Among 8 crystals of space group P2/m that contain nitrogen, we look for one with a band gap of 1.65 eV, within 0.07 eV. Each candidate is calculated in turn with LAK in VASP. Each crystal structure had been relaxed with PBE beforehand.

The candidates and their known mean atomic masses are as follows.

<table>
<tr><th>candidate</th><th>mean atomic mass (u)</th></tr>
<tr><td>HfWMo2N4</td><td>76.28</td></tr>
<tr><td>YSc2AlN4</td><td>32.73</td></tr>
<tr><td>HfMo3N4</td><td>65.30</td></tr>
<tr><td>ScAlIn2N4</td><td>44.70</td></tr>
<tr><td>YScAlGaN4</td><td>35.82</td></tr>
<tr><td>YAlGa2N4</td><td>38.92</td></tr>
<tr><td>ScAl2InN4</td><td>33.72</td></tr>
<tr><td>FeMo3N4</td><td>49.97</td></tr>
</table>

Previous work on crystals of space group P2/m that contain nitrogen shows that their mean atomic masses and band gaps mostly move in opposite directions, which guides the selection.

We begin with ScAlIn2N4. Its band gap comes out as 1.55 eV.

Too low. The next candidate should have a lower mean atomic mass, so we take YAlGa2N4 (38.92 u). Its result is 1.68 eV.

The search stops here, since this crystal meets the requirement. It took two runs.